Ti4Ni4Si3Ge (Pm): which pressure gives a lattice parameter b of 3.5710 Å, to within 0.0050 Å? Calculations with PBEsol in VASP should answer this. Possible settings for the runs: 0, 4, 8, 12 and 16 GPa only.

The first calculation, at 0 GPa, comes out at 3.6452 Å. The result is too high, and pressure usually shortens the lattice parameters. Moved to 4 GPa accordingly, which gives 3.6190 Å. A straight line through the last two runs reaches the target at about 11.3 GPa. Nearest available setting is 12 GPa, which gives 3.5738 Å. Inside the tolerance, so search finished. Total: three runs.